# Targeting a given formation energy within crystals of three elements

To find a crystal with a formation energy of -0.91 eV/atom within 0.10 eV/atom among 12 crystals of three elements, candidates are calculated one after another with r2SCAN+rVV10 in the unnamed code. Values of the mean nearest-neighbour distance, known from earlier calculations, are given for each candidate in the table below.

| candidate | mean nearest-neighbour distance (Å) |
|---|---|
| W2Te3Se (P3m1) | 2.66 |
| Al3NiPt (P3m1) | 2.47 |
| NaMgF3 (Cmcm) | 2.04 |
| Ge4SeS3 (Pm) | 2.44 |
| Y2Ge2O5 (P-3m1) | 2.29 |
| ZnSiP2 (P3m1) | 2.25 |
| ZrWC2 (P-6m2) | 2.22 |
| Hf3N2O3 (Cmcm) | 2.08 |
| Cd4HgS5 (Imm2) | 2.53 |
| BaSrSi4 (P-3m1) | 2.69 |
| HfWSe4 (P3m1) | 2.60 |
| CdSb4Te7 (P-3m1) | 3.02 |

Within crystals of three elements, those with a larger mean nearest-neighbour distance have mostly shown a higher formation energy in earlier results, and the selection follows this rule. BaSrSi4 comes first and gives -0.45 eV/atom. The value is too high, which points to a smaller mean nearest-neighbour distance. The next candidate, HfWSe4 at 2.60 Å, gives -0.86 eV/atom. The search therefore ends here, with this crystal as the one sought.